Looking through crystals of space group Amm2 for the required mean nearest-neighbour distance

Among 11 crystals of space group Amm2, I am looking for one with a mean nearest-neighbour distance of 2.45 Å, within 0.03 Å. I calculate the mean nearest-neighbour distance one candidate at a time with PBEsol+D3 in SIESTA. The mean atomic mass of each candidate is already known and is listed below.

```
candidate   mean atomic mass (u)
AlGa3Sb2P2                  67.7
MgZn2CdO4                   41.4
NaLiMg2F6                   19.3
Ga2In2SbP3                  73.0
SnH5CI3N2                   45.4
In4SbAs3                   100.7
MgSn3O4                     55.6
AlGa3Bi2P2                  89.5
AlGa3As2P2                  56.0
SnH5CBr3N2                  33.6
Mg3CdO4                     31.2
```

Earlier results for crystals of space group Amm2 indicate that the mean nearest-neighbour distance tends to be larger when the mean atomic mass is higher, so I chose candidates with this in mind.

The first calculation, for MgSn3O4, gives 2.12 Å. The value is below the target. I therefore chose Ga2In2SbP3, with its higher mean atomic mass of 73.0 u, and got 2.47 Å. This crystal meets the target of 2.45 Å, and I stopped the search here.